# Target density for Ge (diamond): search over biaxial strain in the (110) plane

The question for Ge (diamond) is which biaxial strain in the (110) plane gives a density of 5.284 g/cm³ within 0.006 g/cm³. Runs with PBEsol in GPAW 26.7.0 settle it. Calculations can be done at -1.5, -1, -0.5 and 0 % only, which sets the resolution of the answer.

We start at 0 % and obtain 5.243 g/cm³. The value so far is too low. Since stretching a crystal usually lowers its density, the next run moves to -1 %. It gives 5.322 g/cm³. The straight line through the last two results meets the target at roughly -0.52 %. Running at the nearest setting, -0.5 %, gives 5.283 g/cm³. This is within the tolerance, so the search stops here.